This section searches 12 crystals of space group P4/nmm for a maximum zone-centre phonon frequency without LO shift of 241.43 cm⁻¹, with a tolerance of 20.00 cm⁻¹. The calculations use PBEsol in the unnamed plane-wave code and proceed candidate by candidate.

The mean nearest-neighbour distance of each candidate has been calculated before. The table that follows reports these results.

```json
[
  {"candidate": "TiTaSi", "mean nearest-neighbour distance (Å)": 2.58},
  {"candidate": "CaPdBN", "mean nearest-neighbour distance (Å)": 1.84},
  {"candidate": "KLaMoO4", "mean nearest-neighbour distance (Å)": 2.13},
  {"candidate": "BaIn2", "mean nearest-neighbour distance (Å)": 3.22},
  {"candidate": "TiWN", "mean nearest-neighbour distance (Å)": 2.13},
  {"candidate": "ThCo2Sn2", "mean nearest-neighbour distance (Å)": 2.62},
  {"candidate": "BaAl2", "mean nearest-neighbour distance (Å)": 2.97},
  {"candidate": "NiPd2IrGe2", "mean nearest-neighbour distance (Å)": 2.42},
  {"candidate": "BaGa2", "mean nearest-neighbour distance (Å)": 2.92},
  {"candidate": "LaClO", "mean nearest-neighbour distance (Å)": 2.61},
  {"candidate": "Ni2AuPdSn2", "mean nearest-neighbour distance (Å)": 2.65},
  {"candidate": "TiCuW", "mean nearest-neighbour distance (Å)": 2.62}
]
```

Among crystals of space group P4/nmm, a larger mean nearest-neighbour distance has in earlier results mostly gone together with a lower maximum zone-centre phonon frequency without LO shift. The search draws on this tendency. We begin with BaGa2, which gives 172.57 cm⁻¹. This is too low, so a crystal with a smaller mean nearest-neighbour distance comes next. It is Ni2AuPdSn2, with a mean nearest-neighbour distance of 2.65 Å, and it gives 227.43 cm⁻¹. The result falls within the tolerance around the target. This crystal is therefore the one looked for, found after two runs.